The lattice parameter c of K5NaSe3 (P-62m) as a function of pressure

At what pressure does K5NaSe3 (P-62m) attain a lattice parameter c of 4.05 Å, to within 0.04 Å? Calculations with PBE in VASP are used to answer this. Calculations are available only at the following settings: 0, 1.5, 3 and 6 GPa.

The first run, at 0 GPa, gives 4.83 Å. The result up to this point is too high. Given that pressure usually shortens the lattice parameters, the setting 3 GPa is examined next. It gives 4.33 Å.

The last two results, joined by a straight line, point to about 4.7 GPa. Calculation at the nearest available setting, 6 GPa, returns 4.05 Å. This agrees with the target of 4.05 Å within the tolerance, and the search ends after three runs.